Target: lattice parameter a of NiSi (Pnma) equal to 5.211 Å, within 0.002 Å. The share of Si replaced by Ge needed is found from MACE-MPA-0 calculations in MACE 0.3.16. The available settings are limited to 0, 6.25, 12.5 and 25 %.

A first run at 25 % gives 5.249 Å.
12.5 % was chosen next, because the first run, made at one end of the range, had given a value that was too high and left settings on only one side. It gave 5.224 Å.
The linear estimate is about 6.0 %. Nearest setting: 6.25 %. Result: 5.210 Å.
This is within the tolerance, and the search ends.